# Screening crystals that contain aluminium by shear modulus

Which of 13 crystals that contain aluminium has a shear modulus of 53.0 GPa, within 3.0 GPa? Each candidate is calculated in turn. The calculations use PET-OMat-S in UPET.

Earlier calculations give the mean nearest-neighbour distance of each candidate. The table lists them.

| candidate | structure | mean nearest-neighbour distance (Å) |
|---|---|---|
| MgAlPt2 | P2_1 | 2.5953 |
| Sc2Al2GaInN6 | C2 | 2.1048 |
| ScAl2Ga3N6 | Cm | 1.9388 |
| Al2Ga4As5P | Cm | 2.4543 |
| AlGaBN3 | P3m1 | 1.7420 |
| V2AlFe3 | P4/mmm | 2.4534 |
| Nb4AlN5 | C2/m | 2.1017 |
| Ti3AlCoNiRh2 | Amm2 | 2.6034 |
| Al5Ga5C6N2 | P3m1 | 1.9616 |
| NbAl10Co | R-3 | 2.7062 |
| Al6InN7 | R-3m | 2.0662 |
| Zn2Cr3AlS8 | R-3m | 2.3701 |
| Mn4Al5Ni | P4/mmm | 2.5807 |

The candidates are crystals that contain aluminium. For such crystals that contain aluminium, earlier results link a larger mean nearest-neighbour distance with a lower shear modulus in most cases. The choice relies on this link.

1. The first candidate is AlGaBN3. Its shear modulus comes out at 85.8 GPa.
2. The result is above the target. So a crystal with a larger mean nearest-neighbour distance comes next: Al5Ga5C6N2, at 1.9616 Å. It yields 97.5 GPa.
3. Against the rule of thumb, Al5Ga5C6N2 moved the value away from the target. The mean nearest-neighbour distance does not settle everything. The search carries on. Next, because the value is too high, comes V2AlFe3, whose mean nearest-neighbour distance of 2.4534 Å is larger. Its result is 92.1 GPa.
4. That is too high. The next candidate has a larger mean nearest-neighbour distance. It is NbAl10Co, with a mean nearest-neighbour distance of 2.7062 Å. It gives 54.4 GPa.

That is the crystal looked for. No further candidates are needed.